# Finding the biaxial strain in the (001) plane at which Hf3Ti5N8 (P2/m) has the desired volume per atom

At what biaxial strain in the (001) plane does the volume per atom of Hf3Ti5N8 (P2/m) reach 10.12 Å³, within 0.02 Å³? This is determined by calculations with PBEsol in VASP 6.6.1. The available settings are limited to 0, +1, +2 and +3 %, and no runs can be made at other values.

The search begins at +3 %, with a result of 10.51 Å³. As stretching a crystal usually gives it more volume, and the present result is too high, the setting +2 % lies on the appropriate side. Its run gives 10.37 Å³. A straight line through the last two runs reaches the target at about +0.2 %. The nearest setting available is 0 %, which gives 10.12 Å³. This is within the tolerance, and the search ends here.